## Maximum zone-centre phonon frequency without LO shift as a criterion for choosing among crystals with the zinc-blende structure

Calculations with r2SCAN+D3(BJ)-ATM in the unnamed code are made, one candidate after another, to find which of 8 crystals with the zinc-blende structure reaches a maximum zone-centre phonon frequency without LO shift of 278 cm⁻¹ within 20 cm⁻¹. The mean atomic mass is already known for each candidate and is listed below:

| candidate | mean atomic mass (u) |
|---|---|
| BSb | 66.28 |
| AlP | 28.98 |
| ZnTe | 96.49 |
| BP | 20.89 |
| BN | 12.41 |
| ZnSe | 72.18 |
| BAs | 42.87 |
| GaP | 50.35 |

The choice follows a trend seen in earlier results for crystals with the zinc-blende structure, in which a higher mean atomic mass mostly goes with a lower maximum zone-centre phonon frequency without LO shift.

For ZnTe, the first candidate, the calculation yields 180 cm⁻¹.

Since the value is too low, ZnSe is calculated next, its mean atomic mass (72.18 u) being lower. The result is 209 cm⁻¹.

The last two results, joined by a straight line, suggest a mean atomic mass of about 14.34 u. Among the candidates not yet calculated, BN (12.41 u) is closest. It gives 1049 cm⁻¹.

On a linear estimate from the two most recent results, the target corresponds to a mean atomic mass near 67.27 u. The closest remaining candidate is BSb, at 66.28 u. Its result is 603 cm⁻¹.

The search ends without a match. From the results so far and the rule that guided the search, the wanted crystal should have a mean atomic mass between 66.28 u and 72.18 u. None of the untried candidates falls in that range. The closest result was that of ZnSe, at 209 cm⁻¹.